The question is which of 16 crystals that contain bromine has a formation energy of −0.941 eV/atom, within 0.100 eV/atom. I calculated the formation energy for one candidate at a time, with PET-OMat-S in UPET. Each candidate's mean nearest-neighbour distance is known from earlier calculations, as follows:

```
candidate             mean nearest-neighbour distance (Å)
Ca3AsBr3 (Pm-3m)                                    2.982
Hg4CBr4 (I4/mmm)                                    2.716
CsBaBr3 (Pnma)                                      3.325
Ti2BrN (P-6m2)                                      2.323
K2CuBr2Cl (P3m1)                                    2.956
Ca2PBr (R-3m)                                       2.934
RbK3Se2Br12 (P-4m2)                                 2.864
CsRbSnBr6 (F-43m)                                   2.941
ZnTl2Br4 (P2_1)                                     2.697
Cs2Pb2Br3Cl3 (P-4m2)                                3.154
Li6VBr2Cl6 (Fm-3m)                                  2.572
Rb2Sn4Br5Cl5 (Cm)                                   2.821
Ce2Br3Cl3 (Pm)                                      2.976
Rb3SbBr6 (Fm-3m)                                    3.153
Au4BrN (P-43m)                                      2.093
Ti2PBr (P-6m2)                                      2.540
```

Earlier results for crystals that contain bromine show that those with a larger mean nearest-neighbour distance mostly have a lower formation energy. I used that to choose among the candidates. ZnTl2Br4 came first. Its formation energy is −1.042 eV/atom. This falls short. Li6VBr2Cl6 has a smaller mean nearest-neighbour distance, 2.572 Å, so I tried it next. It gives −1.751 eV/atom. Li6VBr2Cl6 took the result further from the target. That shows the mean nearest-neighbour distance is only a rough guide. Since the result is too low, we choose Ti2BrN, whose mean nearest-neighbour distance of 2.323 Å is smaller. The calculation gives −0.922 eV/atom. That settles it, after three runs in total.